The density of ZrO2 (P4_2/nmc) is to be brought to 6.086 g/cm³, within 0.009 g/cm³, by choice of the pressure. Runs at several settings are calculated with r2SCAN in the unnamed code. The runs are restricted to 0, 1.5, 3 and 6 GPa.

The search is started at 0 GPa, where 6.037 g/cm³ results.

It is known that pressure raises the density. With the current value too low, the search was therefore moved to 1.5 GPa, which gave 6.087 g/cm³. The result lies close enough to the target, and no further runs are needed. In total, two runs were made.